### Adjusting strain along the line at right angles to a shortest lattice vector under uniaxial stress to reach a target band gap in Mo2Se3S (single layer)

For Mo2Se3S (single layer), the strain along the line at right angles to a shortest lattice vector under uniaxial stress is varied until the band gap comes to 1.562 eV within 0.005 eV, with each run calculated by PBE+rVV10L in VASP. Runs are possible only at the following settings: -1, 0, +1 and +2 %.

A first run at 0 % comes out at 1.533 eV.

That is too low, and one run does not show which way to go, so a second run follows at −1 %. It gives 1.559 eV.

Here the result falls within the tolerance around the target 1.562 eV, and the search ends.